One at a time, 16 crystals of space group P-3m1 that contain phosphorus are calculated with PET-MAD-S 1.6 in UPET until one has a shear modulus of 78.3 GPa, within 2.0 GPa.

The table lists the formation energy of each candidate from earlier calculations.

| candidate | formation energy (eV/atom) |
|---|---|
| AlIn2SbP2 | −0.140 |
| Al2AsP | −0.357 |
| CaPb2P2 | −0.621 |
| SrCaCu2P2 | −0.984 |
| SnP | −0.006 |
| BaSrMg4P4 | −1.152 |
| Mg3P2 | −0.787 |
| Li2LaYCu4P4 | −0.909 |
| P3Se2S | 0.440 |
| BaCaGa4P4 | −0.783 |
| Ag3Bi2PSe6 | −0.173 |
| CaCd2P2 | −0.725 |
| V3WP4 | −0.774 |
| ScTaP2 | −1.176 |
| LiLaCu2P2 | −0.907 |
| Be2PbP2 | −0.200 |

The choice is guided by earlier results for crystals of space group P-3m1 that contain phosphorus: where the formation energy is higher, values of shear modulus are mostly lower.

The first candidate is CaCd2P2, with a shear modulus of 34.8 GPa.

The value is too low, so ScTaP2 is tried next for its lower formation energy of −1.176 eV/atom. It gives 78.8 GPa.

The search therefore ends here with the crystal sought.